Which of these 12 crystals of two elements has a volume per atom of 18.15 Å³, give or take 1.00 Å³? We work through them one by one with PBE runs in VASP.

The candidates with their known mean atomic mass:

```
candidate             mean atomic mass (u)
Pr4Hg (P-3m1)                        152.8
LiAl2 (P6/mmm)                        20.3
Pt2C (antifluorite)                  134.1
Ca2Se (antifluorite)                  53.0
CO2 (fluorite)                        14.7
Sr3Si (P4/mmm)                        72.7
CdP (P1)                              71.7
Mg4S (P2_1/m)                         25.9
Be3As2 (P-3m1)                        35.4
Be3C (Fm-3m)                           9.8
Cu2Au3 (Pm-3m)                       143.6
Mg7Se (I4/mmm)                        31.1
```

Among crystals of two elements, a higher mean atomic mass mostly goes with a larger volume per atom in earlier results. We use that to guide the choice.

Starting with Ca2Se: 29.29 Å³.

The last result is above the target, so the search moves to a lower mean atomic mass. Be3C, with 9.8 u, gives 7.73 Å³.

Linear estimate: a mean atomic mass of about 30.7 u. The nearest remaining candidate is Mg7Se at 31.1 u, which gives 22.74 Å³.

From a straight line through the last two results, we'd want a mean atomic mass near 24.6 u. Mg4S comes nearest (25.9 u) and gives 22.45 Å³.

Too high, so we chose CO2, with a lower mean atomic mass of 14.7 u. It gives 7.60 Å³.

Drawing a straight line through the two latest points suggests a mean atomic mass near 22.7 u. So next is LiAl2 (20.3 u): 17.89 Å³.

So this crystal is the one the search was after. Done after six runs.